Adjusting pressure to reach a chosen change in volume per atom for MgTe (wurtzite)

This search looks for the pressure giving MgTe (wurtzite) a change in volume per atom of −6.765 %, with a tolerance of 0.300 %. Each run is a MACE-MPA-0 calculation in MACE. Only 1, 2, 3 and 4 GPa are on offer as run settings.

Starting at 4 GPa, the result is −8.536 %. As the opening run used the end-most setting and the result was too low, the search can only go one way from here. 3 GPa gave −6.812 %. Inside the tolerance, so no further runs are needed. Two runs in all.